Among 9 crystals of space group Cm that contain phosphorus, which one has a band gap of 1.20 eV, within 0.04 eV? We calculate the band gap one candidate at a time with PBEsol in SIESTA. The geometries used here come from an earlier relaxation with PBE. To guide the choice, this is the mean atomic mass of every candidate, already known:

<table>
<tr><th>candidate</th><th>mean atomic mass (u)</th></tr>
<tr><td>Ga3InP4</td><td>56</td></tr>
<tr><td>AlGa2InP4</td><td>51</td></tr>
<tr><td>Al6Sb2As3P</td><td>55</td></tr>
<tr><td>Al2GaInP4</td><td>45</td></tr>
<tr><td>Al3InSb2P2</td><td>63</td></tr>
<tr><td>Mn2PBr</td><td>55</td></tr>
<tr><td>AlIn5As3P3</td><td>77</td></tr>
<tr><td>AlInAsP</td><td>62</td></tr>
<tr><td>AlGa5P6</td><td>47</td></tr>
</table>

Earlier results for crystals of space group Cm that contain phosphorus show that a higher mean atomic mass mostly goes with a smaller band gap, and we use that to pick the next candidate. We start with Ga3InP4, and its band gap comes out as 0.88 eV. The value is too low. The next choice is therefore AlGa2InP4, which has a lower mean atomic mass of 51 u, and its result is 1.18 eV. With that result, close to 1.20 eV, this crystal is the one the search was looking for.